### Locating the pressure that yields a desired density for In6GeS (P-6m2)

We determine the pressure at which In6GeS (P-6m2) attains a density of 5.451 g/cm³ to within 0.020 g/cm³, using MACE-MPA-0 in MACE. Calculations are available only at 0, 0.5, 1, 1.5 and 2 GPa.

The search begins at 0 GPa, with a result of 5.309 g/cm³. 0.5 GPa is chosen next because the value is too low and pressure raises the density. This run gives 5.405 g/cm³.

The last step went in the right direction but not far enough, so 1 GPa is next. It gives 5.492 g/cm³. The target of 5.451 g/cm³ lies between the results for the neighbouring settings 0.5 GPa and 1 GPa, but neither is within the tolerance. The closest is 1 GPa, with 5.492 g/cm³. Linear interpolation between the two places the target at about 0.76 GPa.

All runs described above are listed below in the order performed.

```
pressure (GPa)	density (g/cm³)
0	5.309
0.5	5.405
1	5.492
```